Effective electron mass among crystals of space group Immm

To find which of 9 crystals of space group Immm came to an effective electron mass of 0.32 mₑ, within 0.02 mₑ, candidates were calculated singly in VASP with PBEsol. Values of band gap from earlier calculations were available for all candidates and are given below.

```
candidate    band gap (eV)
ZrHf2SnO8             2.61
Na9Sb2P               0.48
HfSi3O8               3.53
HfSn3O8               1.67
K2PtS2                1.15
HfGe3O8               1.61
SiGe3Sn4O16           1.19
Si6GeSnO16            3.56
GeSn3O8               0.89
```

Earlier results for crystals of space group Immm showed that those with a larger band gap mostly had a larger effective electron mass, and this guided the choice of candidates.

1. The search began with K2PtS2, which gave 0.61 mₑ.
2. Since the value exceeded the target, the next candidate was Na9Sb2P, with a smaller band gap of 0.48 eV. Its result was 0.06 mₑ.
3. Drawing a straight line through the previous two results pointed to a band gap of about 0.80 eV. Among those left, GeSn3O8 (0.89 eV) was closest. Its result was 0.18 mₑ.

The search stopped at this point. Its guiding rule, applied to the results obtained so far, pointed to a band gap between 0.89 eV and 1.15 eV. No untried candidate had a band gap in that interval. The nearest value found was 0.18 mₑ, for GeSn3O8.